## Screening crystals that contain aluminium for a crystal with a given longitudinal speed of sound

We search 8 crystals that contain aluminium for a longitudinal speed of sound of 5.1 km/s, within 0.1 km/s, running PET-OMat-S in UPET for one candidate at a time. From earlier calculations, the volume per atom of each candidate is already known:

| candidate | volume per atom (Å³) |
|---|---|
| AlRh2Ir (P4/mmm) | 14.011 |
| TaNbAlMo3 (Cmm2) | 16.462 |
| Sc2Al3InN6 (P31m) | 12.815 |
| AlGaSbAs (Pm) | 26.871 |
| Al2AsP (Pm) | 22.161 |
| Al4CoAs4Se (R3m) | 23.055 |
| AlGaInSb3 (Imm2) | 32.178 |
| Al3GaIn2Sb5As (Cm) | 30.992 |

For crystals that contain aluminium, earlier results show that the longitudinal speed of sound is mostly lower where the volume per atom is larger. We let this guide the search.

Candidate one: Sc2Al3InN6. Result: 7.8 km/s. The value is above the target. A larger volume per atom is therefore sought, and AlGaSbAs (26.871 Å³) is calculated next, giving 4.6 km/s. Drawing a straight line through the two latest results gives a volume per atom of about 24.675 Å³. We take Al4CoAs4Se, at 23.055 Å³ the closest of those left, and get 5.1 km/s. That matches the target within the tolerance. This crystal is the one we were looking for.